### Crystals of space group P-4m2: selection by elastic constant C11

Question: which of 14 crystals of space group P-4m2 has an elastic constant C11 of 293.1 GPa, within 8.0 GPa? The elastic constant C11 is calculated with LDA in SIESTA, one candidate at a time. The candidates and their volume per atom, taken from earlier calculations:

| candidate | volume per atom (Å³) |
|---|---|
| Ge3Pb | 26.78 |
| MgHgSe2 | 26.89 |
| InBP2 | 17.36 |
| Mg2PbP2 | 21.32 |
| In2BiSb | 35.58 |
| GaBP2 | 15.34 |
| Ga2SbAs | 25.34 |
| CdCoO2 | 12.88 |
| B2PN | 8.49 |
| Ni2NCl | 11.93 |
| AlBP2 | 15.60 |
| Pt2NCl | 14.65 |
| CdCuO2 | 11.28 |
| Al2AsP | 21.32 |

Trend for crystals of space group P-4m2 from earlier results: larger volume per atom, mostly lower elastic constant C11. The search follows this trend.

1. The search begins with CdCoO2, for which the calculated elastic constant C11 is 196.8 GPa.
2. The result is too low. B2PN, with a smaller volume per atom of 8.49 Å³, follows and gives 533.1 GPa.
3. From the last two results, a linear estimate places the target at a volume per atom of about 11.62 Å³. The candidate nearest to this is Ni2NCl, with a volume per atom of 11.93 Å³. It gives 219.7 GPa.
4. Linear estimate from the last two points: target at a volume per atom of about 11.12 Å³. Closest remaining candidate: CdCuO2, at 11.28 Å³. Result: 290.7 GPa.

This is within the tolerance of the target, so this crystal is the one sought.